The mean nearest-neighbour distance of Al2NiRu (P4/mmm) should reach 2.547 Å, within 0.002 Å. The biaxial strain in the (001) plane needed for this is found by PBEsol calculations in VASP. Runs can be made at 0, +1, +2 and +3 % and at no other settings.

Starting at 0 %, the result is 2.535 Å. Because stretching a crystal usually moves its atoms apart, a value that is too low points to the next setting, +1 %. It gives 2.547 Å. The result meets the target of 2.547 Å within tolerance, so the search stops here, after two runs.